The band gap of crystals of space group P-1 and the search for a target value

The task here is to find, among 13 crystals of space group P-1, a crystal whose band gap is 3.203 eV within 0.200 eV. Each candidate is calculated in turn with LAK in VASP 6.6.1. These calculations start from structures relaxed with r2SCAN, not with the method used for the properties themselves.

The known values of the mean atomic mass for all candidates are collected in the table below.

```
candidate	mean atomic mass (u)
YSc6GaN8	33.8
ZnGe2O5	36.3
ZrTa8Nb	163.2
V2AlBiO8	38.8
NaP3H2O9	17.5
NaSb3H2O9	35.6
AlCu	45.3
BaGe2O5	45.3
WSnTe2Se2	119.3
NaAs3H2O9	26.3
HfTiTaRuO8	53.0
TaNbW2Si8	72.2
SrGe2O5	39.1
```

Among crystals of space group P-1, a higher mean atomic mass mostly goes with a smaller band gap, as earlier results show. This tells us which candidates to try first.

The search opens with WSnTe2Se2, which gives 0.000 eV. To raise the value, the next candidate is HfTiTaRuO8, with a lower mean atomic mass, namely 53.0 u. Its result is 0.248 eV. This is too low, so the next candidate should have a lower mean atomic mass. We take NaP3H2O9, with a mean atomic mass of 17.5 u, and obtain 6.484 eV. A straight line through the last two results puts the target at a mean atomic mass of about 36.2 u. Of the candidates left, ZnGe2O5 comes nearest, at 36.3 u, and it gives 3.063 eV. With 3.063 eV, ZnGe2O5 lies within the tolerance, and the search ends after four runs.